At what strain along [0001] under uniaxial stress is the mean nearest-neighbour distance of In3AsPN (P3m1) equal to 2.3912 Å, within 0.0005 Å? PBE+D3(BJ) calculations in CP2K give the answer. The search is limited to -1.5, -0.75, 0, +0.75 and +1.5 %, as runs at other settings are not possible.

At 0 % the result is 2.3887 Å.

+0.75 % comes next, because stretching a crystal usually moves its atoms apart and the value so far is too low. It gives 2.3911 Å. The result lies within the tolerance, so no further run is needed.